## A search over the share of Te replaced by Se for a wanted lattice parameter b of Cd4HgTe5 (Imm2)

At which share of Te replaced by Se does the lattice parameter b of Cd4HgTe5 (Imm2) reach 22.8994 Å, within 0.0700 Å? This is answered by calculations with Stillinger-Weber in LAMMPS. Within this protocol, a run can be made at each of 0, 40, 60, 80 and 100 %, and at no setting outside this list.

A first calculation at 80 % returns 21.7105 Å. This is too low. One run does not show which way to move, so a second run is made at 60 %. It gives 21.9462 Å.

The value moved toward the target but did not reach it. Going further, to 0 %, gives 22.8898 Å. The deviation from the target is now within the tolerance. The search therefore ends after three runs.

All runs of this procedure are summarised in the following table, in chronological order.

```
share replaced (%)    b (Å)
80                  21.7105
60                  21.9462
0                   22.8898
```